# On the biaxial strain in the (0001) plane required for a prescribed volume per atom of Al3Cu2 (P-3m1)

This study seeks the biaxial strain in the (0001) plane that brings the volume per atom of Al3Cu2 (P-3m1) to 14.497 Å³, within 0.050 Å³, by means of PBEsol calculations with GPAW. Calculations could be carried out only at -2, -1, 0, +1 and +2 %.

An initial calculation at 0 % yields 14.604 Å³.

The value obtained so far is too high. Since stretching a crystal usually gives it more volume, the next run used -2 %, which gave 14.156 Å³.

The target lies between the results at -2 % and 0 %, so the next run is made at -1 %, between them. It gives 14.374 Å³.

No available setting meets the target of 14.497 Å³ within the tolerance. The adjacent settings -1 % and 0 % bracket it, and the nearer result is that of 0 %, namely 14.604 Å³. A straight line between the two results would reach the target near -0.5 %.